Searching among zinc-doped crystals for a chosen substitution energy

This study searches among 11 zinc-doped crystals for one with a substitution energy of 6.15 eV, to within 0.30 eV, calculating candidates one by one with HSE06 in the unnamed code. The distance to the site's neighbours of each candidate is already known from earlier calculations and is listed in the table below.

\begin{tabular}{lrrr}
\hline
candidate & crystal structure & defect & mean distance to neighbours (Å) \\
\hline
Cu2HgSiTe4 & I-42m & Zn-doped, cell of 40 atoms & 2.7032 \\
IrO2 & rutile & Zn-doped, cell of 24 atoms & 2.0317 \\
Al2Pt & antifluorite & Zn-doped, cell of 24 atoms & 2.6127 \\
SiO2 & P4\_12\_12 & Zn-doped, cell of 24 atoms & 1.8873 \\
GeO2 & P3\_121 & Zn-doped, cell of 27 atoms & 1.9525 \\
Ba2In2O5 & Ima2 & Zn-doped, cell of 36 atoms & 2.1928 \\
Nb4Al3 & P6/mmm & Zn-doped, cell of 28 atoms & 2.8016 \\
MgHgS2 & Cm & Zn-doped, cell of 32 atoms & 2.3696 \\
AlCo & CsCl type & Zn-doped, cell of 32 atoms & 2.4620 \\
SiN2 & Pa-3 & Zn-doped, cell of 48 atoms & 2.0014 \\
AlGa8Ni6 & R-3 & Zn-doped, cell of 30 atoms & 2.4517 \\
\hline
\end{tabular}

Previous work on zinc-doped crystals indicates that a larger distance to the site's neighbours usually accompanies a lower substitution energy. This relation helps decide which candidate to try next.

For Zn-doped MgHgS2, the first candidate, the result is 1.25 eV. The value is below the target. The next candidate therefore has a smaller distance to the site's neighbours: Zn-doped SiO2, at 1.8873 Å, gives 10.29 eV. Joining the last two results with a straight line points to a distance to the site's neighbours of about 2.1082 Å. Among those still untried, Zn-doped IrO2 (2.0317 Å) is nearest, and its result is −0.16 eV. A straight line through the last two results puts the target at a distance to the site's neighbours of about 1.9445 Å. Of the crystals left, Zn-doped GeO2 comes nearest (1.9525 Å), and it gives 6.11 eV. This crystal meets the requirement, and the search is complete after four runs.